The task in this exercise is to find the strain along [0001] under uniaxial stress that brings the band gap of Al2GaInN4 (P3m1) to 1.151 eV, to within 0.020 eV, using LDA as implemented in FLEUR MaX-R8.1. The crystal structures used here had previously been relaxed with PBE. Calculations are available only at the following settings: 0, +1, +2 and +3 %.

A first calculation at +3 % returns 0.896 eV. Since the opening run sat at an end of the available settings and fell short of the target, the search can move in one direction only. The next candidate is +1 %, which yields 1.094 eV. A straight line through the last two runs reaches the target at about +0.4 %. The nearest available setting is 0 %, which gives 1.186 eV. The settings 0 % and +1 % are neighbours, and the target of 1.151 eV lies between their results, yet neither result is close enough. The nearer one is 0 %, with 1.186 eV. A straight line between the two results reaches the target at about +0.4 %.